The question was which of 12 crystals that contain molybdenum has a minimum direct gap of 0.4 eV, within 0.1 eV. The minimum direct gap was calculated with SCAN in VASP, for one candidate at a time. All structures used here had first been relaxed with PBE.

Known values of the mean atomic mass for all candidates are listed below.

| candidate | mean atomic mass (u) |
|---|---|
| W2MoO9 (Cmmm) | 50.6 |
| AlAgMo2O8 (P2) | 37.9 |
| Li2HfMoO6 (R3) | 38.4 |
| Li2MoSnO6 (R3) | 32.5 |
| Li2ZrMoO6 (R3) | 29.7 |
| MoSnH2O6 (R-3) | 31.3 |
| MoTe2O9 (Cmmm) | 41.3 |
| NaAlMo2O8 (P2) | 30.8 |
| MoPbH2O6 (R-3) | 40.1 |
| AlAuMo2O8 (P2) | 45.3 |
| ZrMoH2O6 (R-3) | 28.5 |
| WMoO6 (P4mm) | 47.0 |

The candidates were chosen with the help of earlier results for crystals that contain molybdenum, in which a higher mean atomic mass mostly goes together with a smaller minimum direct gap.

The search was started with NaAlMo2O8, which gave 2.7 eV.

The result exceeded the target, and WMoO6, whose mean atomic mass was 47.0 u, was chosen for its higher mean atomic mass. It gave 0.4 eV.

This lies within the tolerance, and the search was stopped after two runs, with this crystal as the result.